This section searches for the pressure at which HfTiMo2 (P2/m) has a change in volume per atom of -3.101 %, within 0.100 %. The runs use PBEsol in GPAW. The data set covers 1.5, 3, 4.5 and 6 GPa and no intermediate settings.

The first run, at 4.5 GPa, gives -2.362 %.

One run cannot show the direction, and this one came out too high. The next run, at 6 GPa, gives -3.094 %.

That result is close enough to -3.101 %, and the search stops after two runs.